Our question concerns Ba2TiSnO6 (Amm2): what strain along [001] under uniaxial stress brings its density to 6.48 g/cm³, give or take 0.01 g/cm³? To find out, we run PET-MAD-S 1.6 calculations in UPET. You are limited to the settings 0, +0.8, +1.6 and +2.4 %, and no runs can be made at values in between.

We begin with a run at 0 %, which gives 6.54 g/cm³.

Our current result is too high, and we know that stretching a crystal usually lowers its density. This tells us which side of the range to search, and the next run, with +1.6 %, gives 6.48 g/cm³.

This lies within the tolerance of the target, so the search ends here.